Out of 10 crystals that contain arsenic, one is sought whose band gap equals 1.728 eV within 0.070 eV. The band gap is computed candidate by candidate with HSE06 in VASP. The crystal structures were relaxed beforehand with PBEsol. The following table gives the known mean atomic mass of each candidate.

| candidate | mean atomic mass (u) |
|---|---|
| Al2BAsP2 (I-4m2) | 33.6 |
| CuAg2AsSe4 (Aem2) | 83.8 |
| Na2Mg2SbAs (Pmma) | 48.5 |
| CdGeAsP (P1) | 72.7 |
| ScAsO4 (I4_1/amd) | 30.6 |
| GaB3SbAs3 (Ima2) | 56.1 |
| RuAsS (P2_1/c) | 69.4 |
| In2SbAs (R3m) | 106.6 |
| Ga3InAs3P (Amm2) | 72.5 |
| Al4Ga2Sb3As2P (Pm) | 66.1 |

For crystals that contain arsenic, the band gap has mostly decreased as the mean atomic mass increased in earlier results. The choice of the next candidate follows this pattern.

ScAsO4 is calculated first. The result is 5.643 eV. The value exceeds the target, so the search moves to a higher mean atomic mass. The next candidate, CuAg2AsSe4, has 83.8 u. It yields 0.000 eV. A linear estimate based on the two most recent results suggests a mean atomic mass of about 67.5 u. The nearest remaining crystal is Al4Ga2Sb3As2P, whose mean atomic mass is 66.1 u. It gives 1.148 eV. Fitting a straight line through the last two results points to a mean atomic mass of about 57.2 u. GaB3SbAs3 is the closest candidate left, at 56.1 u, and gives 0.999 eV. The rule of thumb fails for GaB3SbAs3, whose result lies further from the target. Other factors besides the mean atomic mass must play a role. The search proceeds. Since the result is too low, a candidate with a lower mean atomic mass is chosen. Na2Mg2SbAs has a mean atomic mass of 48.5 u and gives 1.712 eV. This crystal meets the target of 1.728 eV within the tolerance. Five runs were needed in total.